Search over biaxial strain in the (001) plane for a target volume per atom of LaAlO3 (cubic perovskite)

For LaAlO3 (cubic perovskite), the biaxial strain in the (001) plane is varied until the volume per atom is within 0.03 Å³ of 10.99 Å³. All runs use r2SCAN in VASP 6.6.1. The permitted settings are -2, -1, 0, +1 and +2 %. No other values can be requested.

The search starts at 0 %, which gives 10.83 Å³. +2 % is chosen next. The value so far is too low, and stretching a crystal usually gives it more volume. The run with +2 % gives 11.11 Å³. A linear estimate based on the last two runs gives +1.1 %. The closest available setting is +1 %. It yields 10.97 Å³. This value meets the target within the tolerance, and the search is finished after three runs.